The task is to find which of 14 crystals of space group C2/m has a density of 4.43 g/cm³, within 0.30 g/cm³. We shall calculate the density with PBE in VASP, taking one candidate after another.

For every candidate we already know the mean atomic mass, as shown in the following table.

```
candidate,mean atomic mass (u)
Ru4B,83.02
LiSi2,21.04
Tm2MgC2,77.24
TiTe2,101.02
Ca,40.08
TaH4,37.00
MgGe2,56.52
Co,58.93
TbW2Si3,101.81
Be4Ga2C,26.79
TiO,31.93
Tm2N,117.29
YMgC2N2,27.54
Hf2NbO2,96.38
```

We can use earlier results for crystals of space group C2/m here: those with a higher mean atomic mass mostly have a higher density, so this guides the choice.

1. The search starts with LiSi2, for which we obtain 1.88 g/cm³.
2. The result is below the target, so the next candidate should have a higher mean atomic mass. We choose Ca, with 40.08 u, and get 1.56 g/cm³.
3. For Ca, the result moved away from the target, not towards it. The mean atomic mass clearly does not tell the whole story, so the search goes on. Since the value is too low, we look for a higher mean atomic mass. Co has 58.93 u, and its result is 9.51 g/cm³.
4. Using a linear estimate from the last two results, the target should lie at a mean atomic mass of about 46.88 u. The nearest candidate left is MgGe2, at 56.52 u, which gives 4.42 g/cm³.

This is close enough, so this crystal is our answer after four runs.